Among 11 films that contain manganese, one with a maximum atomic spin moment of 3.757 μB within 0.030 μB is sought. PBE calculations in FLEUR treat one candidate at a time. The table lists the density of states near the Fermi level of every candidate, taken from earlier calculations.

```
candidate,crystal structure,film,DOS within 0.2 eV of the Fermi level (states/eV per atom)
MnZnNi2(110),–,"8 Å, Mn at the surface",0.592
MnNi6Pt(111),–,"8 Å, Mn at the surface",1.270
MnFe2(001),Fmmm,12.1 Å,1.231
TiMnCo2(110),Heusler,6.2 Å,0.909
Mn3Zn3Te4Se2(10-10),–,"11 Å, Se at the surface",0.311
Mn2NiAu(110),P4/mmm,8.3 Å,0.533
MnZnTe2(10-10),–,"11 Å, Te at the surface",0.385
MnCoPd2(110),Pmmm,4.4 Å,1.048
Mn2Cd3(001),–,"11 Å, Mn at the surface",0.803
MnNi2Ge(110),Heusler,8.2 Å,0.667
Mn2Fe2Ni(001),–,"7 Å, Mn at the surface",0.871
```

In earlier results for films that contain manganese, those whose density of states near the Fermi level is higher mostly have a smaller maximum atomic spin moment. The selection follows this rule, restricted to films that contain manganese.

The search begins with MnZnTe2(10-10), whose maximum atomic spin moment comes out at 4.208 μB. The result exceeds the target. Next is MnZnNi2(110), whose density of states near the Fermi level is higher at 0.592 states/eV per atom, and it gives 3.821 μB. By linear estimate from the last two results, the target lies near a density of states near the Fermi level of 0.626 states/eV per atom. The closest remaining candidate, MnNi2Ge(110) at 0.667 states/eV per atom, gives 3.774 μB. This crystal is the one sought, and the search ends after three runs.